# Dependence of the uniaxial stress of CoNi2Si6 (Immm) on the strain along [010] under uniaxial stress and choice of a working point

For CoNi2Si6 (Immm), the strain along [010] under uniaxial stress is to be found at which the uniaxial stress comes to -1.489 GPa ± 0.300 GPa. Each setting is calculated with r2SCAN in the unnamed code. The possible settings for a run are limited to -2, -1, +1 and +2 %, so the answer has to be found among these values.

Run 1 is made at +2 %. It gives 2.598 GPa.

So far the result is too high. It is known that more stretching needs more tensile stress. The search therefore continues with +1 %, and the calculation returns 1.246 GPa.

A linear estimate from the last two points puts the target near -1.0 %, so the run is made at -1 %, the closest setting available, and gives -1.359 GPa.

With this the target of -1.489 GPa is met within the tolerance, and the search is complete.

All runs of this procedure are summarised in the following table, in chronological order.

| strain (%) | uniaxial stress (GPa) |
|---|---|
| 2 | 2.598 |
| 1 | 1.246 |
| -1 | -1.359 |